Screening crystals of space group I-42d for a target longitudinal speed of sound

The goal was to identify which of 10 crystals of space group I-42d has a longitudinal speed of sound of 6.625 km/s to within 0.070 km/s. For this purpose, the longitudinal speed of sound was calculated with r2SCAN in VASP 6.6.1, one candidate after another. The table below gives the known mean atomic mass for every candidate.

```
candidate,mean atomic mass (u)
AlAuTe2,120
AlCuTe2,86
CuAsN2,42
CdGeAs2,84
CuSbN2,53
CdSiSb2,96
Cd2GeO4,52
MgSnAs2,73
CdPbAs2,117
AlAgTe2,98
```

For crystals of space group I-42d, a higher mean atomic mass has mostly been found alongside a lower longitudinal speed of sound in earlier results, which informed the order in which candidates were examined.

For the first candidate, CdSiSb2, we obtain a longitudinal speed of sound of 4.047 km/s. This is below the target, so we turned to a crystal with a lower mean atomic mass, namely CuAsN2 (42 u), which gives 6.583 km/s. The crystal thus meets the target of 6.625 km/s within the tolerance and is the one the search was aimed at.